# Setting the volume per atom of NbSnS2 (P6_3/mmc) through the pressure

Which pressure gives NbSnS2 (P6_3/mmc) a volume per atom of 19.7 Å³, within 0.1 Å³? Runs with PET-OMAD-S in UPET 0.3.1 settle the question. Calculations are available only at the following settings: 0, 1.5, 3, 4.5 and 6 GPa.

A first run is made at 4.5 GPa. It gives 19.3 Å³. Because pressure lowers the volume per atom and the value so far is too low, 1.5 GPa is the setting to try next. It gives 20.0 Å³. The last two runs, joined by a straight line, meet the target at about 2.8 GPa. The run at 3 GPa, the nearest available, gives 19.7 Å³. This is within the tolerance, which ends the search after three runs.